The search covers 8 crystals of space group P4/nmm. Its aim is an effective electron mass of 0.42 mₑ, within 0.02 mₑ. Each step is one calculation with PBEsol in VASP 6.6.1.

The following table shows the band gap for each candidate. The values come from earlier calculations.

| candidate | band gap (eV) |
|---|---|
| CsCdP | 0.4 |
| CsRbSCl6 | 2.2 |
| SrCdBiF | 0.4 |
| SrAgSBr | 0.9 |
| NaLiS | 3.1 |
| RbCdP | 0.5 |
| LaCuTeO | 1.1 |
| BaLiTeF | 2.6 |

This search draws on earlier results for crystals of space group P4/nmm. In those, the effective electron mass was mostly larger when the band gap was larger. The next candidate is chosen accordingly. The calculation for RbCdP comes first. Its effective electron mass is 0.10 mₑ. A result that is too low calls for a larger band gap. The candidate BaLiTeF has 2.6 eV. It yields 0.49 mₑ. The linear estimate from the last two results is a band gap of roughly 2.2 eV. CsRbSCl6, with 2.2 eV, is the closest of those left, and its result is 0.58 mₑ. The result for CsRbSCl6 moved away from the target. This runs against the rule of thumb. So the band gap is not all that counts. The search goes on. To lower the result, the next crystal has a smaller band gap: LaCuTeO, at 1.1 eV. Its calculation gives 0.43 mₑ. This crystal is the one that was looked for.